In this part I wanted to find out which of 17 crystals of three elements has a longitudinal speed of sound of 6.00 km/s, within 0.10 km/s. I calculated the longitudinal speed of sound for one candidate at a time with PET-OMat-S in UPET 0.3.1. I started from the known mean atomic mass of the candidates, listed below.

| candidate | structure | mean atomic mass (u) |
|---|---|---|
| HfTiN | Pmn2_1 | 80 |
| AlNiCu | Pmmm | 50 |
| Ge3Sn3N8 | C2 | 49 |
| In2NiAg | C2/m | 99 |
| CoNi4Si10 | R-3m | 38 |
| TiAlCu | I4mm | 46 |
| Cr2AlN | P6_3/mmc | 36 |
| Mn2CrSn | Heusler | 70 |
| Lu2Pd2Si | P4/mbm | 118 |
| TbLuTe2 | R-3m | 147 |
| GaAlAs2 | P4/mmm | 62 |
| CuAgIr | P3m1 | 121 |
| Al2SbAs | R3m | 63 |
| FeCo3Ni | Cm | 58 |
| MnCuPt | P3m1 | 105 |
| HfMoC | P3m1 | 95 |
| Al2InN3 | P-3m1 | 35 |

My choice was guided by a trend in earlier results for crystals of three elements: those with a higher mean atomic mass mostly have a lower longitudinal speed of sound.

My first calculation was for FeCo3Ni, with a result of 5.56 km/s. The value was too low. I therefore picked TiAlCu, with a lower mean atomic mass of 46 u, and got 6.21 km/s. From a linear estimate based on the last two results, the target should lie near a mean atomic mass of 50 u. The closest remaining candidate was AlNiCu, at 50 u, which gave 5.59 km/s. Since the result was below the target, I moved to a lower mean atomic mass and tried Ge3Sn3N8 (49 u), which gave 5.95 km/s. This crystal matches the target of 6.00 km/s within the tolerance, which ended my search.